## Finding the pressure that gives YCd4SbO4 (P4/mmm) a specified lattice parameter c

This problem asks for the pressure that brings the lattice parameter c of YCd4SbO4 (P4/mmm) to 8.11 Å, within 0.02 Å. Each run is a PBE calculation in VASP. Only the settings 0, 2.5, 5 and 7.5 GPa are available for the runs.

The first run, at 0 GPa, gives 8.22 Å. The result so far is too high, and since pressure usually shortens the lattice parameters, the setting 5 GPa is the appropriate next step. It gives 7.99 Å. A linear estimate from the last two results places the target at about 2.4 GPa. The closest setting available, 2.5 GPa, gives 8.10 Å. This lies within the tolerance of the target value, and no further runs are needed.